At what strain along [0001] under uniaxial stress does AlGa2InO6 (R3) reach a band gap of 2.591 eV, within 0.010 eV? I addressed this with a series of LDA calculations in GPAW. Before these calculations, I had relaxed all structures with PBEsol. Calculations can be carried out only at the following settings: -3, -1.5, 0, +1.5 and +3 %.

The initial calculation at -3 % resulted in 2.640 eV.

Starting from an extreme setting gave a value that was too high. With every remaining setting on one side, 0 % was tried next, and the result was 2.597 eV.

This lies within the tolerance around the target of 2.591 eV, so I ended the search after two runs.